Strain normal to the plane of AlAs (wurtzite) as a function of biaxial strain in the (0001) plane

The aim is to find the biaxial strain in the (0001) plane at which AlAs (wurtzite) has a strain normal to the plane of 1.9 %, within 0.2 %. The strain normal to the plane is calculated with GFN1-xTB in tblite 0.8.0. The available settings are limited to -3, -1.5, +1.5 and +3 %.

We start at +1.5 %, which gives -0.8 %. So far the value is too low. The next setting, -3 %, is chosen on the side indicated by the fact that a crystal that is stretched in a plane usually gets thinner across it, and it gives 1.8 %. This run is within the tolerance, and the search concludes after two runs.